At which share of Na replaced by Li does the volume per atom of NaBr (rock salt) come to 25.903 Å³, within 0.300 Å³? PBEsol calculations in VASP were used to find out. Runs were restricted to 0, 25, 50, 75 and 100 %.

Run one was done at 50 % and gave 23.220 Å³.

This was too low. With only one run, the direction was not yet known, so a second run was made at 0 %. It gave 26.075 Å³. The tolerance was met, and the search ended here.